Our question: among 10 films that contain carbon, which one has an ionisation energy of 4.47 eV, to within 0.09 eV? Each candidate is calculated separately with PBEsol in Quantum ESPRESSO. Here is the mean nearest-neighbour distance for each candidate, as found in earlier calculations.

| candidate | crystal structure | film | mean nearest-neighbour distance (Å) |
|---|---|---|---|
| In2TeC(11-20) | R3m | 5.9 Å | 2.3254 |
| Rb2PdC2(11-20) | P-3m1 | 10.7 Å | 2.0761 |
| Si2GeC(11-20) | P3m1 | 6.8 Å | 1.9902 |
| SiC3(11-20) | R3m | 4.2 Å | 1.5533 |
| MgSnCS(11-20) | R3m | 5.7 Å | 2.0765 |
| KLaC2O6(100) | Pmn2_1 | 5.1 Å | 1.5140 |
| CdCN2(110) | I-42d | 10.3 Å | 1.4520 |
| MgPbSeC(11-20) | R3m | 3.9 Å | 2.2222 |
| GeSnPbC(11-20) | P3m1 | 8.1 Å | 2.2898 |
| CaC2(010) | C2/c | 8.2 Å | 1.6663 |

A useful pattern from earlier results: among films that contain carbon, a larger mean nearest-neighbour distance mostly comes with a lower ionisation energy. We will use this as a guide.

To begin, we take MgSnCS(11-20), which gives 3.55 eV. The result is below the target. Following the rule of thumb, we move to a smaller mean nearest-neighbour distance and choose CaC2(010) (1.6663 Å), which gives 5.30 eV. To bring the value down toward the target, we try Si2GeC(11-20), with a larger mean nearest-neighbour distance of 1.9902 Å. The result is 4.49 eV. This lies within the tolerance, so the search ends with this crystal.